Which of 10 crystals of space group P2_1/c has a formation energy of −2.202 eV/atom, within 0.100 eV/atom? To answer this, the formation energy is computed for each candidate in turn, with PBE in VASP 6.6.1. For each candidate, the volume per atom has been determined in earlier calculations:

| candidate | volume per atom (Å³) |
|---|---|
| HfSiO4 | 10.2 |
| HgP2 | 24.0 |
| Na2ZnS2 | 21.7 |
| CsV2AuPt | 27.0 |
| CrFe2P12 | 14.9 |
| NaMnF4 | 13.6 |
| CuF2 | 12.0 |
| CuAgS2 | 19.7 |
| Li2SO4 | 12.1 |
| GeTe2O6 | 15.8 |

The choice was guided by a trend found in earlier results for crystals of space group P2_1/c: where the volume per atom is larger, the formation energy is mostly higher as well. The first calculation, for HfSiO4, yields a formation energy of −2.954 eV/atom. To raise the result, a candidate with a larger volume per atom is selected: NaMnF4 (13.6 Å³), giving −2.619 eV/atom. The straight line through the two latest results indicates a volume per atom of about 17.8 Å³. Among those left, CuAgS2, at 19.7 Å³, is nearest. It yields −0.056 eV/atom. A linear estimate based on the two most recent results suggests a volume per atom near 14.6 Å³. Calculated next is CrFe2P12, the nearest remaining at 14.9 Å³, giving −0.338 eV/atom. The search ended without a result. On the evidence of the computed values and the rule that guided the selection, the sought crystal would have a volume per atom between 13.6 Å³ and 14.9 Å³, but none of the remaining untried candidates falls within that range. The closest value obtained was that of NaMnF4, at −2.619 eV/atom.